To find the strain along [100] under uniaxial stress that brings the band gap of Ge4PbO9 (C2) to 5.21 eV (within 0.01 eV), a series of HSEsol calculations was run in VASP. Prior to the calculations, each structure was relaxed with r2SCAN. Only the following settings can be checked: 0, +1.2, +2.4 and +3.6 %.

Run 1 was made at 0 % and gave 5.24 eV.

The first run used the setting at one end of the range, and its value came out too high. Only settings on one side remain, so +1.2 % is next. It gives 5.21 eV. That is within tolerance of the target, so the search stops here.